The search covers 11 crystals with the half-Heusler structure for a longitudinal speed of sound of 6.288 km/s, within 0.100 km/s. Each candidate is run separately with PBEsol in GPAW.

The table gives the known mean atomic mass for every candidate.

| candidate | mean atomic mass (u) |
|---|---|
| HfNiSi | 88.4 |
| LuHgSn | 164.8 |
| HfPtSi | 133.9 |
| KAlSi | 31.4 |
| TiPdSi | 60.8 |
| AlCuRu | 63.9 |
| ZrPdSn | 105.5 |
| TiCoP | 45.9 |
| NbRhPb | 134.3 |
| HfPdSi | 104.3 |
| YPtBi | 164.3 |

Since a higher mean atomic mass has mostly meant a lower longitudinal speed of sound for crystals with the half-Heusler structure in earlier results, the next candidate is picked by its mean atomic mass. First up is YPtBi, at 3.790 km/s. Since the result falls short of the target, the next candidate is chosen with a lower mean atomic mass. This is HfNiSi, with a mean atomic mass of 88.4 u, and its calculation yields 5.602 km/s. The linear estimate from the last two results is a mean atomic mass of about 59.7 u. The closest remaining candidate is TiPdSi, at 60.8 u: 6.306 km/s. This crystal is the one the search was looking for.